Calculations with Stillinger-Weber in LAMMPS are used to find the pressure at which CdSe (zinc blende) has a lattice parameter a of 6.02 Å, within 0.01 Å. Runs are available only at the following settings: 0, 1, 2, 3 and 4 GPa.

The first run, at 0 GPa, gives 6.05 Å.

1 GPa is chosen next because the value is too high and pressure usually shortens the lattice parameters. The calculation returns 6.01 Å.

The target of 6.02 Å is met within the tolerance after two runs.

An interpolation between the runs puts the exact target of 6.02 Å near 0.75 GPa.